Calculations with HSE06 in VASP were performed for one candidate at a time, to identify which of 10 crystals of three elements has an effective hole mass of 0.61 mₑ within 0.04 mₑ.

The table below lists the minimum direct gap of each candidate as known from earlier calculations.

| candidate | structure | minimum direct gap (eV) |
|---|---|---|
| YGaN2 | R-3m | 3.2 |
| Hf2CN4 | P-3m1 | 3.8 |
| Ca5TeSe4 | I4/m | 3.3 |
| KGaS2 | I-42d | 3.8 |
| InAsF6 | R-3 | 5.2 |
| LiPbBr3 | cubic perovskite | 2.2 |
| CsNa2Sb | Heusler | 1.3 |
| CuBSe2 | I-42d | 2.4 |
| NaBeBi | P6_3/mmc | 1.3 |
| ZrIrSb | half-Heusler | 2.6 |

Within crystals of three elements, earlier results link a larger minimum direct gap to a larger effective hole mass in most cases. The candidates were chosen on this basis. For LiPbBr3, the first candidate, the calculated effective hole mass is 0.16 mₑ. Too low. Moving to a larger minimum direct gap, the next candidate is ZrIrSb (2.6 eV), which yields 0.34 mₑ. A straight line through the last two results puts the target at a minimum direct gap of about 3.2 eV. Of the remaining candidates, YGaN2 (3.2 eV) comes nearest and gives 0.73 mₑ. The search was stopped after three runs. According to the results so far and the rule used to select candidates, the sought crystal should have a minimum direct gap in the range 2.6 eV to 3.2 eV. No untried candidate lies in this range, and the closest value obtained was 0.73 mₑ, for YGaN2.